# Finding the strain along a shortest lattice vector under uniaxial stress that gives Sb2Te3 (single layer) the right film height

Calculations with LDA in SIESTA are used to track down the strain along a shortest lattice vector under uniaxial stress at which the film height of Sb2Te3 (single layer) comes to 7.355 Å, allowing a margin of 0.004 Å. Runs are available at -1.6, -0.8, 0, +0.8 and +1.6 % and at no other settings.

The search begins at 0 %, where the result is 7.374 Å. The result lies above the target. To find out which way to go, a second run is made at -1.6 %, and it gives 7.418 Å.

A linear estimate from the last two runs points to roughly +0.69 %, so the next run uses the nearest available setting, +0.8 %, and yields 7.352 Å. The result sits close enough to the target to count as a hit, and the search finishes after three runs.

Gathered in one place, the runs look like this, listed from first to last.

```
strain (%)	height (Å)
0	7.374
-1.6	7.418
0.8	7.352
```